The question is at which thickness of a film with (110) faces the density of states near the Fermi level of LiMg2Pt (Heusler) comes to 0.54 states/eV per atom, within 0.01 states/eV per atom. It is settled by PBEsol calculations run in GPAW. Runs are possible only at 4.5, 6.8, 9 and 11.3 Å.

Starting at 9 Å: 0.43 states/eV per atom. The result lies below the target, so a second run at 4.5 Å is needed to find the direction. It gives 0.54 states/eV per atom. Close enough to 0.54 states/eV per atom, and the search stops here.